### Selecting from films that contain oxygen by electron affinity

The task is to find which of 9 films that contain oxygen has an electron affinity of 3.9 eV, within 0.1 eV. The electron affinity is calculated for one candidate at a time, with BLYP in SIESTA 5.4.2. All structures had been relaxed with r2SCAN before the properties were calculated with a different method.

Each candidate has already had its band gap calculated, and these earlier results are summarised below.

| candidate | crystal structure | film | band gap (eV) |
|---|---|---|---|
| LaClO(100) | P4/nmm | 12.4 Å | 4.1 |
| TaInO4(010) | P2/c | 11.6 Å | 3.1 |
| NaNO2(010) | Imm2 | 10.8 Å | 2.0 |
| TiO2(010) | Pbca | 4.6 Å | 3.4 |
| Ta2O5(010) | Cmmm | 13.0 Å | 0.9 |
| LuVO4(110) | I4_1/amd | 10.0 Å | 2.7 |
| In2O3(010) | Pbcn | 8.3 Å | 0.4 |
| NaNbO3(11-20) | R3c | 11.0 Å | 2.6 |
| Au2O3(010) | Fdd2 | 6.4 Å | 0.2 |

Earlier results for films that contain oxygen show that those with a larger band gap mostly have a smaller electron affinity, and we use this to guide the choice of the next candidate. The first candidate is LaClO(100), whose electron affinity comes out at 1.2 eV. That is too low, so the next candidate should have a smaller band gap: NaNO2(010), with 2.0 eV, which gives 3.9 eV. The search is thus finished after two runs, since this crystal is the one we set out to find.